**Finding a crystal with a wanted mean nearest-neighbour distance among crystals that contain nickel**

The task is to pick from 10 crystals that contain nickel the one whose mean nearest-neighbour distance is 2.4569 Å, to within 0.0100 Å. Each candidate in turn is calculated with r2SCAN, using the unnamed plane-wave code. The mean atomic mass is already known for each candidate.

| candidate | structure | mean atomic mass (u) |
|---|---|---|
| MnFe2Co2NiPdPt | R3m | 80.6 |
| Al3NiRu2 | P-3m1 | 57.0 |
| NiRu11 | Pmm2 | 97.5 |
| NiSi2 | I4/mmm | 38.3 |
| Ni3Mo | Pmmn | 68.0 |
| La2NiSiS6 | P4/mmm | 55.7 |
| TaAl2Ni | Heusler | 73.4 |
| Ni2Ge | P-62m | 63.3 |
| Co7Ni2 | P-31m | 58.9 |
| CoNiCu4Ag2 | Pm | 73.4 |

Among crystals that contain nickel, those with a higher mean atomic mass mostly have a larger mean nearest-neighbour distance, according to earlier results. The search follows this.

We start with TaAl2Ni, which gives 2.6536 Å.

The result exceeds the target, so a lower mean atomic mass is needed. NiSi2 has 38.3 u and gives 2.2741 Å.

With a straight line through the last two results, we expect the target near a mean atomic mass of 55.2 u. We take La2NiSiS6 (55.7 u) and get 2.4513 Å.

La2NiSiS6 meets the target with 2.4513 Å, after three runs.